**The biaxial strain in the (11-20) plane that gives Zn3CdSe2S2 (R3m) a chosen mean nearest-neighbour distance**

This search looks for the biaxial strain in the (11-20) plane that brings the mean nearest-neighbour distance of Zn3CdSe2S2 (R3m) to 2.3807 Å. A deviation of up to 0.0020 Å is accepted. All runs use PBEsol in the unnamed code. Runs were possible only at the settings -1.2, 0, +1.2 and +2.4 %.

At +1.2 %, the calculation yields 2.3923 Å. The value obtained so far is too high. Since stretching a crystal usually moves its atoms apart, the search moves to 0 %. This run gives 2.3802 Å. This is close enough to the target value of 2.3807 Å. The search therefore ends.